**How to pick, from crystals that contain cadmium, a crystal with a chosen Debye temperature**

Using Stillinger-Weber in LAMMPS, we calculate the Debye temperature of one candidate at a time, looking among 11 crystals that contain cadmium for one that gives 151.54 K within 4.00 K. Before starting, it helps to list what we already know: the mean atomic mass of every candidate.

| candidate | mean atomic mass (u) |
|---|---|
| ZnCdHgS3 (Imm2) | 79 |
| ZnCdHg4Se6 (Cm) | 121 |
| Cd4TeSeS2 (P1) | 90 |
| Cd3Hg3TeS5 (P3m1) | 102 |
| Cd6Te3Se2S (Pm) | 104 |
| Cd5Te4Se (I-4m2) | 115 |
| Cd4Hg2TeSe5 (P3m1) | 114 |
| ZnCd2HgSe3S (Pm) | 95 |
| CdHg4Te4Se (P1) | 150 |
| ZnCd4HgS6 (Pm) | 76 |
| CdS (P6_3mc) | 72 |

Among crystals that contain cadmium, earlier results show that the Debye temperature is mostly lower when the mean atomic mass is higher. This guides our choice of candidate.

We start with Cd4Hg2TeSe5. The calculation gives 207.93 K. Too high. The next candidate should have a higher mean atomic mass, so we take CdHg4Te4Se, at 150 u, and get 152.63 K. This is within the tolerance of the target, so this crystal is the one we were looking for.